For Ge2SiN4 (Pm), the strain along [010] under uniaxial stress is sought at which the mean nearest-neighbour distance equals 1.7713 Å to within 0.0007 Å. Each run uses LDA in Quantum ESPRESSO 7.5. Calculations are available only at -1, 0, +1 and +2 %.

The search begins at 0 %, with a result of 1.7728 Å.

It is known that stretching a crystal usually moves its atoms apart. With the value so far too high, the search moves to -1 %, which yields 1.7694 Å. Since 1.7713 Å falls between the results for the neighbouring settings -1 % and 0 %, and neither result is within the tolerance, no setting is accepted. The closest is 0 %, with 1.7728 Å. A straight line through both results meets the target at about -0.4 %.